We look for the share of P replaced by As that brings the density of AlGa2P3 (Cc) to 3.87 g/cm³, within 0.08 g/cm³, using MACE-MPA-0 calculations in MACE. We can compute the crystal only at 0, 16.7, 50, 83.3 and 100 %.

The search opens at 50 % with a result of 4.05 g/cm³. Too high. To find the direction, we add a run at 100 % and obtain 4.58 g/cm³.

Wrong direction. We switch to the other side with 16.7 % and obtain 3.65 g/cm³. The search ends without a match. Settings 16.7 % and 50 % sit next to each other and their results enclose the target of 3.87 g/cm³, but each falls outside the tolerance. The best available is 50 %, giving 4.05 g/cm³. Interpolating linearly between the two puts the target at roughly 35 %.